## Finding the biaxial strain in the (0001) plane at which ZrSe2 (CdI2 type) reaches a set mean nearest-neighbour distance

Question: which biaxial strain in the (0001) plane gives ZrSe2 (CdI2 type) a mean nearest-neighbour distance of 2.679 Å, within 0.001 Å? It is answered by runs with SevenNet-0+D3(BJ) in SevenNet. The setting must be one of -2.25, -1.5, -0.75 and 0 %, as no other runs are possible.

Run one is made at −0.75 % and gives 2.688 Å.

So far the result is too high, and stretching a crystal usually moves its atoms apart. This points to −2.25 % as the next setting. It gives 2.679 Å.

Since this lies within the tolerance of the target value, no further runs are needed.